Which of 14 films with (110) faces has an electron affinity of 4.821 eV? A deviation of up to 0.100 eV is accepted. The electron affinity is computed with MS2 in VASP 6.6.1, for one crystal after another. r2SCAN was used for an earlier relaxation of the crystal structures.

Earlier calculations provide the starting data. The table lists the band gap for each candidate.

| candidate | crystal structure | film | band gap (eV) |
|---|---|---|---|
| CdSe(110) | zinc blende | 11.0 Å | 1.528 |
| HgTe(110) | zinc blende | 9.2 Å | 0.783 |
| InSb(110) | zinc blende | 9.2 Å | 0.832 |
| CaSe(110) | rock salt | 12.5 Å | 2.286 |
| InAgSe2(110) | I-42d | 13.1 Å | 1.054 |
| Ta2O5(110) | C2/c | 9.1 Å | 3.213 |
| Pb2SeS(110) | P4/mmm | 12.0 Å | 1.338 |
| YAsO4(110) | I4_1/amd | 10.0 Å | 4.012 |
| HfSnS4(110) | Imma | 10.4 Å | 1.429 |
| Na2Se(110) | antifluorite | 14.5 Å | 2.462 |
| InN(110) | zinc blende | 10.6 Å | 0.448 |
| MgO(110) | zinc blende | 11.4 Å | 3.140 |
| SnS2(110) | I-42d | 13.6 Å | 1.948 |
| NbBiO4(110) | Cmc2_1 | 11.3 Å | 2.798 |

For films with (110) faces, earlier results show a trend. Where the band gap is larger, the electron affinity is mostly smaller. The choice of candidates follows this trend.

Candidate one is CdSe(110). It yields 4.302 eV. The result lies below the target. The search moves to a smaller band gap. The next candidate is InSb(110), with 0.832 eV. It yields 3.862 eV. The result for InSb(110) does not follow the rule of thumb. It lies further from the target. Other factors besides the band gap matter. Since the value is too low, the next crystal needs a smaller band gap. InN(110) has a band gap of 0.448 eV. Its calculated value is 4.790 eV. This is the crystal the search was looking for. It was found after three runs.